**Tuning the Poisson's ratio of TiSi2 (Fddd) by pressure**

At which pressure does the Poisson's ratio of TiSi2 (Fddd) come to 0.210, within 0.003? I settle this with PET-OMAD-S calculations in UPET 0.3.1. The set of settings I can compute is fixed to 0, 4, 8 and 12 GPa, and no other setting can be checked.

My first calculation is at 4 GPa, with a result of 0.218.

The value is too high, but I do not yet know the direction. At 0 GPa, I obtain 0.204.

I stop here with no setting inside the tolerance. The results for the adjacent settings 0 GPa and 4 GPa lie on either side of 0.210. Of these, 0 GPa comes closer, at 0.204. Interpolating linearly between them, I would expect the target at about 1.7 GPa.